To identify the biaxial strain in the (010) plane giving an in-plane stress of 2.7 GPa (tolerance 0.5 GPa) for MnCo4W3P4 (Pm), we performed MACE-MPA-0 calculations in MACE 0.3.16 at several settings. Runs are available at -1.6, -0.8, +0.8 and +1.6 % and at no other settings.

We began at -0.8 %, which yields -2.9 GPa.

Because more stretching needs more tensile stress, a result that is too low points towards +0.8 %. The calculation at that setting gives 2.5 GPa. This meets the target within the tolerance, and the search is therefore complete.